At which biaxial strain in the (110) plane does CsBr (CsCl type) reach a band gap of 5.796 eV, within 0.010 eV? We determine this by HSE06@PBE calculations with GPAW 26.7.0. Structural relaxation was done beforehand, with PBEsol. The runs can only be carried out at the following settings: -2.4, -1.2, 0, +1.2 and +2.4 %.

Run 1 is made at 0 %. Result: 5.740 eV. The result lies below the target. Since one run gives no direction, we probe at −2.4 % and get 5.799 eV.

With this, the target of 5.796 eV is met within the tolerance, and the search stops. Between the runs, an interpolation puts the exact target of 5.796 eV near −2.28 %.